Using SCAN in GPAW 26.7.0, we go through 11 crystals of space group R3m one by one, looking for a minimum direct gap of 0.812 eV within 0.100 eV. Before these calculations, all structures were relaxed with r2SCAN.

The table below lists the mean atomic mass of each candidate, which is already known.

```
candidate  mean atomic mass (u)
GeSn3Se4                  93.08
KNbO3                     36.00
AlInAs2                   72.91
ScGaO3                    32.54
LuGaO3                    58.54
KNbSe3                    73.78
GaInO3                    46.51
GaBSbAs                   69.30
KNbS3                     45.64
SiGe3                     61.49
KBrO3                     33.40
```

Earlier results for crystals of space group R3m show that those with a higher mean atomic mass mostly have a smaller minimum direct gap, which helps choose where to look next.

The first candidate is KBrO3, and its minimum direct gap comes out as 4.058 eV. The value lies above the target, and GeSn3Se4, whose mean atomic mass of 93.08 u is higher, is tried next. The result is 0.251 eV. That is too low, so a crystal with a lower mean atomic mass is next: KNbSe3, whose mean atomic mass is 73.78 u. It gives 0.872 eV. That fits the target of 0.812 eV, so this crystal is the answer.